At which strain along [010] under uniaxial stress does the volume per atom of GaInSbAs (Pmm2) come to 30.01 Å³, within 0.02 Å³? I answered this with PET-OMat-S calculations in UPET 0.3.1. The available settings are -1, 0, +1 and +2 %. No runs are possible between or beyond these values.

I began with a run at 0 % and got 29.86 Å³.

The current value is too low. Stretching a crystal usually gives it more volume, so I chose +2 % as the next setting. It gave 30.16 Å³.

A straight line through the last two runs reaches the target at about +1.0 %. The nearest setting available is +1 %, and it gave 30.01 Å³.

Since this lies within the tolerance, no further runs were needed. The search took three runs in total.